This search looked for the biaxial strain in the (001) plane that brought the density of Al2BAsN4 (Pm) to 4.206 g/cm³, within 0.006 g/cm³, using PET-OMat-S calculations in UPET. The settings open to the runs were limited to -0.75, 0, +0.75 and +1.5 %.

The first run, at 0 %, gave 4.165 g/cm³. The value so far was too low. Since stretching a crystal usually lowers its density, the next run used -0.75 %, which gave 4.202 g/cm³. The result matched the target of 4.206 g/cm³ within the tolerance, and no further runs were made.